**Search for the biaxial strain in the (0001) plane at which WSe2 (P6_3/mmc) reaches a given mean nearest-neighbour distance**

Task: find the biaxial strain in the (0001) plane at which the mean nearest-neighbour distance of WSe2 (P6_3/mmc) reaches 2.541 Å, within 0.001 Å. Each run calculates the mean nearest-neighbour distance with PBE+D3(BJ) in GPAW 26.7.0. Each run must use one of the following settings: -1.6, -0.8, 0, +0.8 and +1.6 %.

A first run at 0 % yields 2.534 Å.

The value is too low, and stretching a crystal usually moves its atoms apart. The next setting is therefore +1.6 %, with a result of 2.544 Å.

Drawing a straight line through the last two runs puts the target at about +1.12 %. The run at +0.8 %, nearest to it, gives 2.539 Å.

No setting meets the tolerance. +0.8 % and +1.6 % are neighbours whose results bracket 2.541 Å, and the closer of the two is +0.8 % at 2.539 Å. Linear interpolation places the target near +1.12 %.